Which of 10 crystals that contain strontium has an elastic constant C44 of 23.51 GPa, within 1.00 GPa? To answer this, we calculate the elastic constant C44 with PET-OMAD-S in UPET 0.3.1, one candidate at a time. The table below lists the mean nearest-neighbour distance of each candidate, taken from earlier calculations.

```
candidate             mean nearest-neighbour distance (Å)
NaSrP (half-Heusler)                                3.026
SrAl2Si2 (P-3m1)                                    2.643
SrS (rock salt)                                     2.985
SrCuAuGe2 (I-4m2)                                   2.693
Sr2IN (R-3m)                                        2.827
SrGaGeH (P3m1)                                      2.113
Sr2TlCdHg4 (R-3m)                                   3.166
SrZnSbF (P4/nmm)                                    2.604
SrSi2Sn2 (P-3m1)                                    2.804
Sr2Zn4InTl (R-3m)                                   3.038
```

For crystals that contain strontium, a larger mean nearest-neighbour distance has mostly gone together with a lower elastic constant C44 in earlier results. We use this to decide which candidate to try.

For the first candidate, SrAl2Si2, the elastic constant C44 is 35.01 GPa.

This is above the target. A larger mean nearest-neighbour distance should help. SrS has a mean nearest-neighbour distance of 2.985 Å, and its result is 24.03 GPa.

That is close enough to 23.51 GPa, and the search ends with this crystal.